Which of 11 crystals of three elements has a longitudinal speed of sound of 4.38 km/s, within 0.40 km/s? We calculate the longitudinal speed of sound one candidate at a time with PBEsol in VASP. The table below lists the volume per atom for each candidate, taken from earlier calculations.

| candidate | structure | volume per atom (Å³) |
|---|---|---|
| Cs2ZrBr6 | Fm-3m | 35.0 |
| Sc5GaN6 | C2/m | 10.9 |
| TaNb3N4 | C2 | 10.6 |
| AlB2N3 | Cmc2_1 | 7.2 |
| LiNbO3 | R3c | 10.5 |
| La4SbAs3 | Pm-3m | 29.8 |
| PdIrSi2 | Pmm2 | 13.7 |
| TiCo2Sn | Heusler | 13.5 |
| AlB5N6 | P31m | 6.6 |
| YPt3B | R-3m | 15.7 |
| Be3HgTe4 | P-43m | 25.0 |

Earlier results for crystals of three elements point to a trend. A larger volume per atom mostly comes with a lower longitudinal speed of sound, so we pick candidates accordingly. Candidate one: Cs2ZrBr6. Result: 2.10 km/s. That's too low, so next is a crystal with a smaller volume per atom: La4SbAs3, at 29.8 Å³. It gives 4.34 km/s. The result is close enough to 4.38 km/s, so we have found the crystal we were after.